Which of 10 crystals that contain antimony reaches a maximum zone-centre phonon frequency without LO shift of 238.21 cm⁻¹, within 7.00 cm⁻¹? To answer this, the maximum zone-centre phonon frequency without LO shift is computed with LAK in VASP for one candidate at a time.

Earlier calculations already provide the volume per atom for every candidate, and these values are collected in the following table.

| candidate | structure | volume per atom (Å³) |
|---|---|---|
| GaSb | zinc blende | 30.64 |
| InSb | zinc blende | 37.53 |
| Mg3Sb2 | P-3m1 | 26.86 |
| Al2SbAs | P-4m2 | 27.02 |
| Al2SbP | R3m | 25.45 |
| B2SbP | R3m | 15.23 |
| AlSb | zinc blende | 30.77 |
| Ca3SbAs | Pmm2 | 37.14 |
| Al2SbAs | R3m | 27.07 |
| Al3Sb2As | P3m1 | 28.30 |

For crystals that contain antimony, a larger volume per atom has mostly been found together with a lower maximum zone-centre phonon frequency without LO shift in earlier results. The search uses this to decide which candidate to calculate next.

1. The first candidate is InSb, whose maximum zone-centre phonon frequency without LO shift comes out as 169.92 cm⁻¹.
2. Since the result lies below the target, a crystal with a smaller volume per atom is taken next: AlSb, at 30.77 Å³, which gives 317.22 cm⁻¹.
3. This is too high, so the next candidate should have a larger volume per atom. The choice is Ca3SbAs, whose volume per atom is 37.14 Å³, and it gives 236.46 cm⁻¹.

This crystal is therefore the one the search was looking for, and the search ends after three runs.